Of 12 crystals of space group P3m1, one is sought whose band gap is 1.819 eV, within 0.090 eV. Runs use G0W0@PBE in VASP 6.6.1, one candidate after another. Geometries come from an earlier relaxation with PBEsol. The table lists the mean atomic mass of each candidate, which is already known.

| candidate | mean atomic mass (u) |
|---|---|
| Al2GaAs2P | 50.8 |
| Mg2AsI | 62.6 |
| ScAlB2N4 | 18.7 |
| Al2GaN3 | 27.6 |
| Cd2SeS | 84.0 |
| NaLi5Bi2 | 59.5 |
| Si2Sn | 58.3 |
| AlGaIn2P4 | 56.3 |
| NaLiS2 | 23.5 |
| MgSiN2 | 20.1 |
| YAlInN3 | 45.5 |
| YGa2InN4 | 49.9 |

In earlier results for crystals of space group P3m1, the band gap was mostly smaller where the mean atomic mass was higher. This rule, limited to crystals of space group P3m1, informs the selection. Starting with MgSiN2, the result is 3.171 eV. Too high. The next candidate should have a higher mean atomic mass, so YAlInN3 (45.5 u) is tried. It gives 2.311 eV. On a linear estimate the target needs a mean atomic mass of about 60.0 u. Among the remaining candidates, NaLi5Bi2 is closest at 59.5 u. Its result is 1.028 eV. Joining the last two points with a straight line gives a mean atomic mass near 50.9 u. Al2GaAs2P, with 50.8 u, is nearest among the rest and gives 1.835 eV. Having found the crystal that meets the target, the search stops after four runs.